Among 8 crystals that contain oxygen, the aim was to find one with a formation energy of -2.7561 eV/atom within 0.0600 eV/atom. The formation energy was calculated for one candidate at a time with revPBE+D3(BJ) in CP2K 2026.2.

Previously calculated values of the volume per atom for the candidates are summarised below.

\begin{tabular}{lrr}
\hline
candidate & structure & volume per atom (Å³) \\
\hline
CsNaI2O8 & R-3m & 19.400 \\
Mg2As2O7 & C2/m & 12.204 \\
MgZn4O5 & R3m & 12.148 \\
MgSiO3 & C2/m & 10.106 \\
Mg5Zn2O7 & I4/mmm & 9.603 \\
RbNaO & P4/nmm & 22.620 \\
Cd2As2O7 & C2/m & 14.187 \\
Zn3CdO4 & Pm & 13.202 \\
\hline
\end{tabular}

Candidates were selected using the trend found earlier for crystals that contain oxygen: a larger volume per atom mostly came with a higher formation energy.

A first calculation for CsNaI2O8 yielded a formation energy of -0.3718 eV/atom.

As the last result was too high, the search moved to a smaller volume per atom and took MgSiO3 (10.106 Å³), giving -2.7258 eV/atom.

With this result, the crystal that was looked for had been found.